To find a crystal with an effective hole mass of 0.793 mₑ, within 0.050 mₑ, among 13 crystals that contain cadmium, we calculate the effective hole mass of the candidates one by one, with PBEsol in GPAW. Before choosing, we list the band gap of each candidate, which earlier calculations have already provided.

| candidate | band gap (eV) |
|---|---|
| Mg2Cd2TeS3 (P3m1) | 0.4 |
| Na2CdSiS4 (I-42m) | 1.8 |
| ZnCd2Sn3O6 (Cm) | 1.1 |
| ZnCd7Se8 (P3m1) | 0.5 |
| ZnCd3SeS3 (Cm) | 1.0 |
| Y2CdSe4 (P3m1) | 0.4 |
| Zn8Cd2TeSeS8 (Pm) | 0.6 |
| Zn3Cd3Se2S4 (P3m1) | 1.1 |
| CdAg2SiS4 (I-42m) | 0.9 |
| HfTiCd2O6 (R3) | 2.5 |
| Cd4TeSeS2 (I-42m) | 0.6 |
| NaCdHBr2 (Pmmm) | 1.4 |
| ZnCdCu4Si2Se8 (Pm) | 0.4 |

Among crystals that contain cadmium, a larger band gap has mostly gone with a larger effective hole mass in earlier results. We use this to decide which candidate to try.

We start with HfTiCd2O6, which gives 1.843 mₑ.

Since the value is too high, we pick a candidate with a smaller band gap. That is NaCdHBr2, at 1.4 eV, which yields 0.782 mₑ.

That matches the target of 0.793 mₑ, so this crystal is the one sought.